Finding the share of Cd replaced by Mg at which Cd6Te5Se (P31m) reaches a target density

To locate the share of Cd replaced by Mg at which Cd6Te5Se (P31m) attains a density of 4.53 g/cm³ within 0.09 g/cm³, we performed PET-OMat-S calculations in UPET at several settings. Only the settings 0, 16.7, 50, 83.3 and 100 % are admissible in the runs, which means that the search proceeds over these values alone.

The first run, at 100 %, gives 3.60 g/cm³. With the first run placed at the outermost setting and its result below the target, every remaining candidate lies on one side. The next step is 50 %, and it gives 4.56 g/cm³. The target of 4.53 g/cm³ is thus met within the tolerance, which concludes the search. From interpolation between the runs, a value of exactly 4.53 g/cm³ corresponds to a setting of about 51.6 %.